For AlGaAsP (Pmm2), we vary the strain along [010] under uniaxial stress and calculate the minimum direct gap with WC in ABINIT until it meets 1.186 eV, within 0.010 eV. A relaxation with PBEsol precedes these calculations and supplies the crystal structures. Our setup supports runs at -2.4, -1.6, -0.8 and 0 % only.

The first run, at 0 %, gives 1.314 eV.

The first run uses a setting at the end of the available range and gives a value that is too high. Only settings on one side remain, so the next run uses -1.6 %, which gives 1.181 eV. That is within the tolerance, which ends the search after two runs.